The task is to find, among 14 crystals of four elements, a crystal with a minimum direct gap of 6.21 eV, to within 0.10 eV, calculating one candidate at a time with SCAN in GPAW. The geometries used here come from an earlier relaxation with PBEsol.

For every candidate the mean atomic mass is already known, and here it is:

```json
[
  {"candidate": "K3BaSe2I", "structure": "P4/mmm", "mean atomic mass (u)": 77.07},
  {"candidate": "Ba2HfTiO6", "structure": "P4/mmm", "mean atomic mass (u)": 59.70},
  {"candidate": "BaSi2PbO6", "structure": "Amm2", "mean atomic mass (u)": 49.67},
  {"candidate": "K2GaAgF6", "structure": "Fm-3m", "mean atomic mass (u)": 36.98},
  {"candidate": "SiGeSn2O6", "structure": "R3", "mean atomic mass (u)": 43.41},
  {"candidate": "AlGaB2N4", "structure": "P-42m", "mean atomic mass (u)": 21.79},
  {"candidate": "AgCNO", "structure": "R3m", "mean atomic mass (u)": 37.47},
  {"candidate": "Al2GaInO6", "structure": "R3", "mean atomic mass (u)": 33.45},
  {"candidate": "Cu2ZnSnS4", "structure": "Pmn2_1", "mean atomic mass (u)": 54.93},
  {"candidate": "Cs2TaNbO6", "structure": "Fm-3m", "mean atomic mass (u)": 63.57},
  {"candidate": "CaMgC2O6", "structure": "R-3", "mean atomic mass (u)": 18.44},
  {"candidate": "ZrHfTi2O8", "structure": "I-4m2", "mean atomic mass (u)": 41.12},
  {"candidate": "GaInBP3", "structure": "P3m1", "mean atomic mass (u)": 48.05},
  {"candidate": "SrCaSn2O6", "structure": "Amm2", "mean atomic mass (u)": 46.11}
]
```

We lean on earlier results for crystals of four elements here, which show that those with a higher mean atomic mass mostly have a smaller minimum direct gap.

1. Beginning with Ba2HfTiO6, we get a minimum direct gap of 2.90 eV.
2. The value is too low. The next choice is therefore AlGaB2N4, which has a lower mean atomic mass of 21.79 u, and its result is 3.89 eV.
3. We're below the target, so we pick CaMgC2O6, whose mean atomic mass of 18.44 u is lower. That gives 6.17 eV.

So the search stops here, since this crystal is the one we were after, found after three runs.